### Which of the crystals that contain aluminium has the wanted band gap

The task is to find, among 9 crystals that contain aluminium, one with a band gap of 1.87 eV within 0.07 eV. Each candidate is calculated in turn with PW91 in GPAW 26.7.0. All structures come from an earlier relaxation with PBE, a different method. Already available for every candidate is its mean atomic mass:

| candidate | structure | mean atomic mass (u) |
|---|---|---|
| Al3GaIn4As2P6 | Pm | 59.1 |
| Al6Co2Pt | P4/mmm | 52.8 |
| YAlO3 | cubic perovskite | 32.8 |
| CeAl2Ga2 | I4/mmm | 66.7 |
| GaAlSb2 | R3m | 85.1 |
| AlAuMo2O8 | P2 | 45.3 |
| AlGa2SbAs2 | Cm | 73.0 |
| AlGaIn2N4 | I-42m | 47.8 |
| Al2S3 | C2/m | 30.0 |

Earlier results for crystals that contain aluminium show that those with a higher mean atomic mass mostly have a smaller band gap. This guides the choice of the next candidate.

First comes YAlO3. Its band gap is 2.88 eV.

To bring the value down, Al6Co2Pt is taken next, since its mean atomic mass is higher (52.8 u). The result is 0.00 eV.

By a linear estimate from the last two results, the target lies at a mean atomic mass near 39.8 u. Closest among the rest is AlAuMo2O8, at 45.3 u, which gives 0.49 eV.

Result: no crystal found. From the results so far and the rule that guided the search, the wanted crystal should have a mean atomic mass between 32.8 u and 45.3 u, yet none of the untried candidates falls in that range. The closest result was that of YAlO3, with 2.88 eV.